Search among crystals that contain nitrogen for a given minimum direct gap

Goal: which of 8 crystals that contain nitrogen has a minimum direct gap of 2.1 eV, within 0.1 eV? Minimum direct gap calculated one candidate at a time, with vdW-DF-cx in SIESTA. Relaxation was done separately, with LDA.

Mean atomic mass for all candidates, known beforehand:

| candidate | mean atomic mass (u) |
|---|---|
| Si3N4 (P31c) | 20.0 |
| TaNO (P2_1/c) | 70.3 |
| YAl5N6 (R3) | 25.7 |
| Ge4SN4O (Cm) | 39.5 |
| Al5GaN6 (R3) | 24.1 |
| ScAl5N6 (R3) | 22.0 |
| ScAlN2 (R3m) | 25.0 |
| Al5InN6 (R3) | 27.8 |

Among crystals that contain nitrogen, earlier results link a higher mean atomic mass to a smaller minimum direct gap in most cases. The choice follows this.

ScAl5N6 first. Result: 4.2 eV.

The value is too high. With a higher mean atomic mass of 70.3 u, TaNO is next and gives 2.1 eV.

The crystal we looked for is found. The search ends.